The aim here is to find the biaxial strain in its plane at which the electron affinity of HfS2 (single layer) reaches 4.843 eV within 0.006 eV, using HSE06 calculations in VASP 6.6.1. Before these calculations, all structures were relaxed with PBEsol. Runs are available at 0, +0.75, +1.5 and +2.25 % and at no other settings, which means the setting in question can only be one of these.

The search begins at 0 %, where the result is 4.885 eV. The first run sat at one end of the available settings, and its value came out too high. That left settings on one side only, so the search moved to +1.5 %, which gave 4.801 eV.

Drawing a straight line through the two most recent points puts the target at roughly +0.75 %, and the run at +0.75 %, the nearest available setting, yields 4.843 eV. The target of 4.843 eV is reached at +0.75 %, which gives 4.843 eV, after three runs.